Adjustment of share of Zn replaced by Mg to set the refractive index of ZnSe (zinc blende)

At which share of Zn replaced by Mg does the refractive index of ZnSe (zinc blende) come to 2.587, within 0.020? Runs with PBEsol in VASP 6.6.1 were made to find out. Only the settings 25, 50, 75 and 100 % were available for the runs.

The run at 75 % came first and gave 2.301. The value was too low. With only one run, the direction was unknown, so a second run followed at 100 %, giving 2.175. The last two runs, joined by a straight line, met the target near 18 %. The next run used 25 %, as near as was available, and gave 2.579. At 25 %, with 2.579, the target was met after three runs.